A screen of films that contain tellurium for a given ionisation energy

Target: an ionisation energy of 5.802 eV ± 0.060 eV, sought among 17 films that contain tellurium. Each candidate is a separate r2SCAN calculation in VASP 6.6.1. Geometry relaxation was done separately with PBEsol, and the resulting structures were used as they stood.

The candidates and their band gaps, as obtained in earlier calculations, are as follows:

| candidate | crystal structure | film | band gap (eV) |
|---|---|---|---|
| PdPtTe4(001) | P2_1/c | 6.6 Å | 0.26 |
| MgCdTe2(110) | I-42d | 11.4 Å | 2.43 |
| Pb4Te2SeS(010) | C2/m | 8.8 Å | 1.25 |
| Sn5Te4Se(11-20) | R-3m | 4.4 Å | 1.04 |
| PbTe(001) | rock salt | 9.6 Å | 1.03 |
| GeTe(11-20) | R3m | 10.4 Å | 0.62 |
| HgCdTe2(11-20) | R3m | 9.2 Å | 1.29 |
| MgZn2Cd2Te5(010) | Imm2 | 4.5 Å | 2.51 |
| Sc2GeTe3Se(010) | Imm2 | 8.7 Å | 0.42 |
| Sn2Sb2Te4Se(010) | Cm | 6.1 Å | 0.58 |
| Zn4TeS3(11-20) | P3m1 | 3.9 Å | 3.40 |
| HfPtSn2Te8(110) | – | 11 Å, Hf at the surface | 0.39 |
| Mg3TeSeS(11-20) | P3m1 | 10.6 Å | 2.75 |
| HfPt2TeSe5(010) | Cm | 3.8 Å | 0.62 |
| TeSe5(100) | C2 | 10.5 Å | 0.98 |
| Pb3TeSe2(010) | P2_1/m | 8.8 Å | 1.21 |
| Sn4Pb2Te3Se3(110) | P2/m | 7.6 Å | 0.68 |

The choice was guided by earlier results for films that contain tellurium: where the band gap is larger, the ionisation energy is mostly higher as well.

A first calculation for Sn2Sb2Te4Se(010) returns 4.271 eV.

As the result falls short of the target, the next candidate has a larger band gap. Zn4TeS3(11-20) (3.40 eV) yields 6.164 eV.

Taking the last two results as points on a straight line places the target at a band gap near 2.86 eV. With 2.75 eV, Mg3TeSeS(11-20) is the nearest remaining candidate. It gives 5.824 eV.

The search ends with this crystal, whose result is within the tolerance.